Finding the biaxial strain in the (100) plane that gives Ba2TaGaO6 (P4/mmm) the wanted mean nearest-neighbour distance

Here the target is a mean nearest-neighbour distance of 2.1619 Å for Ba2TaGaO6 (P4/mmm), within 0.0010 Å, and the quantity we vary is the biaxial strain in the (100) plane. Calculations are done with PBE+rVV10L in VASP 6.6.1. Keep in mind that calculations are available only at -1.2, 0, +1.2 and +2.4 %, so the answer has to be one of these settings.

We start at 0 % and obtain 2.1582 Å. So far the result is too low. Recall that stretching a crystal usually moves its atoms apart. Following that, we try +1.2 % next and obtain 2.1619 Å. The result lies within the tolerance, and we are done.